Selecting from films that contain selenium by ionisation energy

The aim is to find which of 12 films that contain selenium has an ionisation energy of 6.901 eV, to within 0.080 eV. The ionisation energy is calculated for one candidate at a time with r2SCAN in the unnamed plane-wave code.

Earlier calculations give the following band gap for the candidates:

```
candidate          crystal structure                    film  band gap (eV)
ZnHgSe2(100)                  Pna2_1                  10.7 Å            1.2
AlAgSe2(110)                   I-42d                   6.4 Å            1.9
Mg2Hg2SeS3(11-20)                R3m                   8.4 Å            2.0
Sc2SeC(11-20)                    R3m                   7.6 Å            1.2
Li2Nb2SeO5(10-11)                  –  9 Å, Se at the surface            2.5
Hg2SeS(11-20)                   P3m1                   6.4 Å            1.3
Zn4CdTe4Se(100)                 Imm2                   8.6 Å            2.2
PbSe2(100)                    I4/mcm                  12.8 Å            0.3
Bi2SeO6(110)                    Ccce                   8.0 Å            3.1
BeAg2SnSe4(100)                  I-4                   8.8 Å            1.2
ZnCdSe2(11-20)                   R3m                   4.1 Å            2.5
Zn4BeTe2Se3(100)                Imm2                   8.1 Å            2.2
```

In earlier results for films that contain selenium, those with a larger band gap have mostly had a higher ionisation energy. This trend, which holds for films that contain selenium, is used to guide the choice. Starting with Zn4CdTe4Se(100), the result is 5.588 eV. The value is below the target. The next candidate has a larger band gap: Bi2SeO6(110), at 3.1 eV, which gives 6.871 eV. This is the crystal being sought, so the search ends here.